This entry records a search for the biaxial strain in its plane at which BiSbTeSe2 (single layer) has a minimum direct gap of 1.605 eV, to within 0.007 eV. All runs use HSE06@PBE in GPAW. All calculations start from geometries relaxed with PBE. Only the settings 0, +1, +2 and +3 % were available for the calculations.

A first calculation was made at 0 %. It gave 1.658 eV. Because the first run was made at the extreme setting and its result was too high, the search can proceed in one direction only. The run at +2 % followed and gave 1.562 eV. According to a linear estimate based on the last two runs, the target lies at about +1.1 %. The nearest possible setting is +1 %, and it gave 1.609 eV. The result agrees with the target of 1.605 eV within the tolerance, so no further runs are needed. The search took three runs.